Calculations with SevenNet-l3i5+D3(BJ) in SevenNet 0.13.0 are used to search 12 crystals of space group R3m for a maximum zone-centre phonon frequency without LO shift of 422.89 cm⁻¹, within 30.00 cm⁻¹. One candidate is calculated at a time. Earlier calculations provide the mean nearest-neighbour distance for each candidate. These values are given in the following table.

```
candidate   mean nearest-neighbour distance (Å)
InTe                                      2.830
As2Te2O                                   2.567
Cs2HfI3Cl3                                2.913
BaMgTeSe                                  2.972
InBPN                                     1.807
BaPbSO                                    2.737
MgScGaO4                                  1.976
Sn3CO8                                    1.685
In5AsP4                                   2.558
WSeS                                      2.454
GaInTe2                                   2.696
TiSi4C5                                   1.895
```

Among crystals of space group R3m, a larger mean nearest-neighbour distance has in earlier results mostly gone with a lower maximum zone-centre phonon frequency without LO shift. The choice of candidates is guided accordingly. For InBPN, the first candidate, the calculated maximum zone-centre phonon frequency without LO shift is 1008.88 cm⁻¹. Since the result exceeds the target, the next candidate should have a larger mean nearest-neighbour distance. This is As2Te2O (2.567 Å), which gives 289.87 cm⁻¹. Using a linear estimate from the last two results, the target corresponds to a mean nearest-neighbour distance of about 2.426 Å. WSeS is closest with 2.454 Å, and its calculation yields 402.43 cm⁻¹. The crystal sought has thus been found after three runs.